This section follows a search for the pressure at which the mean nearest-neighbour distance of Cd2TeO (P3m1) equals 2.3848 Å within 0.0020 Å, using PBE in CP2K. We cannot choose the setting freely, because runs are possible only at 0, 1, 2 and 4 GPa.

The search begins at 0 GPa, where the value is 2.3976 Å.

Our current result is too high. We know from physics that pressure usually brings the atoms closer together. This points to 2 GPa as the next setting, and the calculation gives 2.3752 Å.

The linear estimate from the last two runs is about 1.1 GPa. The nearest available setting is 1 GPa, and there the value is 2.3860 Å.

This result is close enough to the target of 2.3848 Å, and the search stops after three runs.